We are given 16 crystals of two elements and need one with a minimum direct gap of 4.61 eV, to within 0.20 eV. Candidates are calculated one by one using PBE+D3 in CP2K 2026.2.

Before starting, we collect the formation energy of each candidate from earlier calculations in a table.

```
candidate            formation energy (eV/atom)
Ba2S3 (I4_1md)                          −1.7835
KCl (rock salt)                         −2.1567
SrO (rock salt)                         −2.8050
Mg3P2 (Pn-3m)                           −0.3850
CdI2 (R-3m)                             −0.8440
NaCl (rock salt)                        −1.9933
SnS2 (Fd-3m)                            −0.4196
BaF2 (fluorite)                         −3.9151
BP (zinc blende)                        −0.5059
ZnCl2 (I-42d)                           −1.2491
MgO (rock salt)                         −2.7918
CaCl2 (fluorite)                        −2.5516
Na2O (antifluorite)                     −1.2869
MgS (rock salt)                         −1.5415
GaTe (P-6m2)                            −0.3892
SnO (P4/nmm)                            −1.2193
```

For crystals of two elements, a higher formation energy mostly goes with a smaller minimum direct gap, as earlier results show. We use this to choose. The first candidate is Na2O, whose minimum direct gap comes out as 2.03 eV. As the value falls short of the target, the next candidate should have a lower formation energy. This is MgO, at −2.7918 eV/atom, which gives 4.68 eV. This is the crystal we were looking for, so the search ends.